Task: find the share of S replaced by Te at which the density of ZnS (zinc blende) reaches 5.33 g/cm³, within 0.08 g/cm³. Calculations use Stillinger-Weber in LAMMPS. The search is confined to 0, 25, 50, 75 and 100 %, since runs are possible at these settings only.

The initial calculation is made at 100 % and returns 5.64 g/cm³.

With 75 %, the next run gives 5.38 g/cm³. This follows from the first run, which used the outermost setting and returned a value that was too high, so only one side of the range was left to search.

That meets the target of 5.33 g/cm³ within the set tolerance, so no further runs are needed.